# Search for a target Young's modulus among crystals that contain zirconium

Aim: find which of 10 crystals that contain zirconium reaches a Young's modulus of 246.8 GPa, give or take 7.0 GPa. Method MACE-MPA-0+D3(BJ), program MACE 0.3.16, one crystal at a time. From earlier calculations I already have the formation energy of each candidate:

| candidate | structure | formation energy (eV/atom) |
|---|---|---|
| ZrHfN2O | Cm | -2.27 |
| Zr3GeO8 | C222 | -3.05 |
| Zr3Hf3SN6O2 | Cm | -2.07 |
| BaSrZrPdO6 | F-43m | -2.53 |
| Zr2SeS3 | P-3m1 | -1.57 |
| ZrHfTi2S8 | Pm | -1.47 |
| BaSrZrTiO6 | F-43m | -3.40 |
| ZrHf5Si2O16 | I-4m2 | -3.55 |
| SrZrO3 | cubic perovskite | -3.43 |
| ZrHf4Se10 | P-3m1 | -1.37 |

In earlier results for crystals that contain zirconium, formation energies and Young's moduli mostly move in opposite directions, a higher formation energy with a lower Young's modulus. That guides which candidate I try.

Run 1 is ZrHf4Se10, giving 59.6 GPa. Too low. I switch to a lower formation energy, choosing ZrHf5Si2O16 at -3.55 eV/atom: 246.7 GPa. That is the one. I stop here.